Finding the strain along [0001] under uniaxial stress at which RhPb (P6/mmm) reaches a chosen density

Calculations with r2SCAN in GPAW 26.7.0 are used to find out which strain along [0001] under uniaxial stress brings the density of RhPb (P6/mmm) to 12.128 g/cm³, to within 0.005 g/cm³. No settings other than 0, +0.5, +1 and +1.5 % can be used in the calculations.

The value at 0 %, the first setting tried, is 12.192 g/cm³.

At this stage the value is too high. Since stretching a crystal usually lowers its density, the search moved to +1 %, and the calculation there gave 12.130 g/cm³.

This meets the target of 12.128 g/cm³ within the tolerance, and the search ends.